For Sb2AsPF (C2/m), the biaxial strain in the (001) plane is sought at which the in-plane stress comes to -0.8 GPa (within 0.2 GPa). The runs use PBE+D3(BJ) in VASP 6.6.1. Runs are possible only at the following settings: -2, -1, +1 and +2 %.

Starting at -2 %, the result is -1.8 GPa. The result so far is too low. As more stretching needs more tensile stress, the search moves to -1 %, which yields -0.9 GPa. That is within the tolerance. The search stops here, after two runs.